For SiO2 (rutile), the strain along [001] under uniaxial stress is varied until the minimum direct gap reaches 5.11 eV within 0.02 eV, with each run calculated by PBEsol in Quantum ESPRESSO. At settings other than 0, +1, +2 and +3 %, no runs could be done.

The search begins at 0 %, and the result there is 5.37 eV.

With the first run at the limit of the range and its value too high, only the settings on the far side were left to try. +2 % came next and gave 5.11 eV.

The target is reached at +2 %, where the value is 5.11 eV. The search took two runs.